# Finding the biaxial strain in the (010) plane that gives NaLi7O4 (Cm) the band gap we want

Our task is to find the biaxial strain in the (010) plane at which NaLi7O4 (Cm) has a band gap of 4.204 eV, within 0.010 eV. We shall do this by running PBEsol calculations in VASP. Only the following settings are available for the runs: -0.5, 0, +0.5 and +1 %.

We begin at -0.5 %, which gives 4.336 eV. Our first run sat at one end of the range of settings, and the value it gave was too high. The only way forward is towards the other end, so we try 0 % next and obtain 4.270 eV.

A linear estimate from the last two runs points to about +0.50 %. The nearest setting we can use is +0.5 %, and it gives 4.198 eV. This is near enough to 4.204 eV, so we stop after three runs.